### Finding a target formation energy among crystals of space group Imm2

Which of these 13 crystals of space group Imm2 has a formation energy of -0.31 eV/atom, to within 0.03 eV/atom? We find out by calculating candidates one after another with PBEsol in VASP.

Earlier calculations give the following mean nearest-neighbour distance for each candidate.

| candidate | mean nearest-neighbour distance (Å) |
|---|---|
| CdHg2Se2S | 2.5790 |
| AlGa4AsP4 | 2.3692 |
| Nb2PbS | 2.5790 |
| MgSc3 | 3.1524 |
| NbVAsP | 2.4440 |
| FePt | 2.6232 |
| ZnAg3 | 2.7514 |
| B3AsN2 | 1.6601 |
| MgZnW2N4 | 2.1253 |
| Ta2CN | 2.2169 |
| LuYSc2O6 | 2.0966 |
| SiGe | 2.3776 |
| AlGa2SbAs2 | 2.5003 |

Among crystals of space group Imm2, those with a larger mean nearest-neighbour distance mostly have a higher formation energy as well, judging by earlier results. That shapes which candidate we try. We start with ZnAg3. Its formation energy is -0.04 eV/atom. That is too high, so we move to a crystal with a smaller mean nearest-neighbour distance: CdHg2Se2S, at 2.5790 Å. It gives -0.32 eV/atom. So this is the one, and the search ends here.